Finding the strain along [001] under uniaxial stress that gives a target volume per atom for BaPtSi3 (I4mm)

Target: volume per atom of BaPtSi3 (I4mm) equal to 19.13 Å³ within 0.01 Å³, varying strain along [001] under uniaxial stress. Method PBEsol, code unnamed. The setting can only take the values -1.5, -1, -0.5 and 0 %.

First run, at 0 %: 19.17 Å³. Current result: too high. Stretching a crystal usually gives it more volume, so the correction points one way, and -0.5 % is the next run. It gives 19.13 Å³. This meets the target within the tolerance. Total: two runs.